Target: band gap of V2O5 (P-1) at 1.81 eV ± 0.02 eV. Variable: biaxial strain in the (100) plane. Method PBE+D3(BJ), program VASP. Runs are available only at 0, +1, +2 and +3 %.

The first calculation, at +2 %, gives 1.56 eV. Too low. One run does not show the direction, so a second run at +1 %: 1.69 eV. From a linear fit to the last two runs, target near +0.1 %. Closest setting 0 % gives 1.81 eV. That meets the tolerance. No further runs needed.